The pressure at which Pd (fcc) attains a change in volume per atom of -2.53 %, within 0.30 %, is sought through calculations with EAM in LAMMPS. The computed data cover only the settings 5, 10, 15 and 20 GPa.

Initially, at 20 GPa, the value is -8.15 %. A value below the target at the outermost setting leaves settings on one side only. The next, 15 GPa, yields -6.45 %. A linear estimate places the target at about 3.5 GPa. The run at the nearest setting, 5 GPa, yields -2.39 %. The target of -2.53 % is thus met within the tolerance.

The table below gives every run in sequence.

| pressure (GPa) | change in volume (%) |
|---|---|
| 20 | -8.15 |
| 15 | -6.45 |
| 5 | -2.39 |